## Screening crystals that contain boron for a given minimum optical phonon frequency

My goal was to find, among 9 crystals that contain boron, one whose minimum optical phonon frequency comes to 178.5 cm⁻¹ within 9.0 cm⁻¹. I ran PBE calculations in ABINIT for one candidate at a time. I already had the mean nearest-neighbour distance of every candidate from previous calculations, listed below.

```
candidate  structure  mean nearest-neighbour distance (Å)
AlB2SbP2        P3m1                               2.1356
KBH4           F-43m                               1.4966
AlBN2            R3m                               1.6505
GaB3P4         P-43m                               2.0580
AlB2N3          Imm2                               1.6207
B2PN            P3m1                               1.6989
GaBP2            R3m                               2.0846
InBN2          P-4m2                               1.7925
BN          wurtzite                               1.5672
```

For crystals that contain boron, previous results suggest that a larger mean nearest-neighbour distance tends to mean a lower minimum optical phonon frequency, and I picked candidates accordingly.

The first candidate was AlB2SbP2. Its minimum optical phonon frequency is 97.4 cm⁻¹. That was too low. I tried GaBP2 next, with a mean nearest-neighbour distance of 2.0846 Å, which is smaller, and found 127.8 cm⁻¹. Joining the last two results with a straight line, I expected the target at a mean nearest-neighbour distance of roughly 1.9995 Å. So I took GaB3P4 (2.0580 Å) and got 181.6 cm⁻¹. So this is the crystal I was looking for, and I stopped after three runs.